Target: a maximum zone-centre phonon frequency without LO shift of 316.33 cm⁻¹, within 20.00 cm⁻¹. Candidates: 15 crystals of space group Imm2. Each is calculated in turn with MACE-MPA-0 in MACE. The following table gives the bulk modulus of the candidates. These values come from earlier calculations.

```
candidate,bulk modulus (GPa)
Hf2Ti2NbC5,264.2
ZrHf4C2N3,273.2
La2AlPtSi2,81.4
VSi4C5,194.4
In4AgAu3O8,105.2
ZrTiNbN3,267.4
V2SiSnO8,224.7
Zn6CuO7,124.5
CdHg2S3,49.4
TiMo3N2,258.8
Zr3Si3N8,139.2
Na2In2SeO3,52.8
Ge2SeS3,57.4
Ga5AsP4,79.3
AlGa2SbAs2,57.1
```

Earlier results for crystals of space group Imm2 show a trend. Those with a higher bulk modulus mostly have a higher maximum zone-centre phonon frequency without LO shift. This guides the choice of candidates.

1. TiMo3N2 is calculated first. It gives 511.95 cm⁻¹.
2. Too high. The next pick is Zn6CuO7, whose bulk modulus is lower, at 124.5 GPa. It gives 500.48 cm⁻¹.
3. The value lies above the target. So the next candidate should have a lower bulk modulus. CdHg2S3 is chosen, at 49.4 GPa. Its result is 253.59 cm⁻¹.
4. The last two results define a straight line. It reaches the target near a bulk modulus of 68.5 GPa. Ga5AsP4 is the nearest candidate left, at 79.3 GPa. It gives 359.26 cm⁻¹.
5. The target should lie near a bulk modulus of 67.2 GPa, by a straight line through the last two results. Ge2SeS3 has 57.4 GPa, the nearest value left. The calculation gives 327.24 cm⁻¹.

This is the crystal looked for. The search concludes.